The aim is to find, among 8 crystals that contain tungsten, a crystal whose volume per atom is 8.39 Å³ within 0.20 Å³. Each candidate is calculated in turn with PBEsol+D3(BJ)+ATM in GPAW.

Each candidate comes with a known mean atomic mass:

| candidate | structure | mean atomic mass (u) |
|---|---|---|
| WSeS | P-3m1 | 98 |
| TaW | Cmmm | 182 |
| WMo | Cmmm | 140 |
| Co3W | Cu3Au type | 90 |
| WC | WC type | 98 |
| NbW | Cmmm | 138 |
| TiW | Cmmm | 116 |
| WB2 | P6/mmm | 68 |

The choice rests on earlier results for crystals that contain tungsten, in which a higher mean atomic mass mostly comes with a larger volume per atom.

The first candidate is NbW, and its volume per atom comes out as 16.00 Å³. Since the value is too high, WB2 follows, with its lower mean atomic mass of 68 u. The result is 8.50 Å³. Its result matches the target of 8.39 Å³ within the tolerance, and the search stops after two runs.